It is to be determined at which strain along [010] under uniaxial stress the transverse strain of ZrHf2TaSe8 (P2/m) is 0.114 %, with a tolerance of 0.020 %. r2SCAN+D3(BJ) calculations in VASP are used for this. The runs are limited to -1, -0.5, +0.5 and +1 %, and no other settings can be calculated.

A first run was made at +0.5 %, giving −0.080 %. The result so far is too low. Given that a crystal that is stretched in one direction usually shrinks across it, the appropriate next setting is −1 %, and the value obtained with it is 0.187 %.

A linear estimate from the last two runs places the target near −0.59 %. The closest available setting is −0.5 %, where 0.100 % was obtained. The tolerance is met, so the search is ended here.